### Picking from crystals of space group R3m by minimum optical phonon frequency

I look for a minimum optical phonon frequency of 47 cm⁻¹, within 5 cm⁻¹, among 9 crystals of space group R3m. The calculations are done with r2SCAN+rVV10 in the unnamed code, one crystal at a time.

The table below lists the mean nearest-neighbour distance of every candidate, taken from earlier calculations.

```
candidate,mean nearest-neighbour distance (Å)
Cs2TiBr3Cl3,2.70
ReTeS,2.49
GeSb2S4,2.64
InS,2.52
InSe,2.64
InTe,2.81
MoSe2,2.53
WTeS,2.52
MoS2,2.40
```

Earlier results for crystals of space group R3m show that those with a larger mean nearest-neighbour distance mostly have a lower minimum optical phonon frequency. I use this to guide my choice.

The first candidate is MoS2. It gives 288 cm⁻¹. That is too high, so I turn to a crystal with a larger mean nearest-neighbour distance: Cs2TiBr3Cl3, at 2.70 Å. It gives 49 cm⁻¹. The result lies within the tolerance of the target, which makes this the crystal I wanted.